A survey of crystals that contain platinum in search of a wanted density

We want to find, among 12 crystals that contain platinum, one whose density is 8.69 g/cm³ to within 0.30 g/cm³. Each candidate is calculated in turn with PBE in VASP.

The following table gives the known mean atomic mass for every candidate.

| candidate | structure | mean atomic mass (u) |
|---|---|---|
| Pt3WTe | Pm-3m | 179 |
| CaPtS3 | P4mm | 66 |
| PdPtSe2 | P4_2/m | 115 |
| PtIr2 | P4/mmm | 193 |
| Pt2IrSi4 | P-6m2 | 99 |
| BePt | zinc blende | 102 |
| PtS | zinc blende | 114 |
| Pt2SnSe3 | P-4m2 | 124 |
| PdPtS3 | cubic perovskite | 80 |
| PtF2 | Pnnm | 78 |
| PtBi | NiAs type | 202 |
| PtPb | NiAs type | 201 |

The choice is guided by a trend seen in earlier results for crystals that contain platinum: a higher mean atomic mass mostly comes with a higher density.

The search opens with BePt, whose density is 10.59 g/cm³. This is too high, so we turn to a crystal with a lower mean atomic mass: PtF2, with 78 u. It gives 8.80 g/cm³. The result agrees with 8.69 g/cm³ within the tolerance, so this is the crystal that was sought.